# Search over biaxial strain in the (0001) plane for a target band gap of Se (P3_121)

Target: band gap of Se (P3_121) equal to 0.68 eV, within 0.02 eV. The biaxial strain in the (0001) plane needed is found from AM05 calculations in Elk 10.4.9. Prior to these calculations, all structures had been relaxed with PBE+D3(BJ). The available settings are limited to -1.5, 0, +1.5 and +3 %.

At -1.5 %, 0.27 eV is obtained. The first run was made at an end of the available range and gave a value that was too low, so only settings on one side remain. 0 % was run next and gave 0.42 eV.

The linear estimate is about +2.6 %. Nearest setting: +3 %. Result: 0.68 eV. The value is within the tolerance, and the search was stopped here, after three runs.